Which of 12 crystals of four elements has a Young's modulus of 166 GPa, within 10 GPa? We calculate the Young's modulus for one candidate at a time, with LDA in Quantum ESPRESSO.

Earlier calculations give the formation energy of each candidate. The table below lists them.

```
candidate    structure  formation energy (eV/atom)
ScAlIn2N4         Cmmm                     −0.8526
YScAl2N4          P2/m                     −1.7260
GaInCdTe4          I-4                     −0.3101
Li5GaTeN2       P4/mmm                     −0.6257
YScAlN3           P3m1                     −1.8510
SrLaCu4Si4        Cmmm                     −0.5262
Al3GaIn2N6        P3m1                     −0.7615
ScAlGa2N4         Cmmm                     −1.1174
Zn3Hg2Te4Se       Imm2                     −0.2816
KLi2BN2         I4/mmm                     −0.9620
ZrGe2SnO6       P4/mmm                     −1.8153
SiGeSe2S2           C2                     −0.4296
```

We choose the next candidate with a rule from earlier results. For crystals of four elements, the Young's modulus is mostly lower when the formation energy is higher. Our first choice is GaInCdTe4. The calculated Young's modulus is 48 GPa. Too low. We need a lower formation energy, so we take Al3GaIn2N6 (−0.7615 eV/atom). It gives 372 GPa. Linear estimate puts the formation energy at about −0.4745 eV/atom, so SiGeSe2S2 (−0.4296 eV/atom) is next. It gives 40 GPa. A linear estimate through the two most recent results gives a formation energy of about −0.5556 eV/atom. Of the candidates still available, SrLaCu4Si4 lies nearest at −0.5262 eV/atom, and its result is 173 GPa. This is the crystal we want. It took four runs to find it.